Calculations with SIESTA 5.4.2 at the PBE level are employed to determine the strain along [001] under uniaxial stress at which the maximum zone-centre phonon frequency without LO shift of LiInO2 (I4_1/amd) equals 514.64 cm⁻¹ within 1.00 cm⁻¹. Calculations are available only at -2, -1, 0, +1 and +2 %, so the answer has to be drawn from these settings.

Starting at 0 %, one obtains 525.47 cm⁻¹. Being too high, the value calls for a second run to find the direction, and at +2 % this yields 536.68 cm⁻¹. The last two results, joined by a straight line, point to a setting of about -1.9 %. The nearest one, -2 %, gives 514.32 cm⁻¹. Since this meets the target of 514.64 cm⁻¹ within the tolerance, the search ended here, having required three runs in all.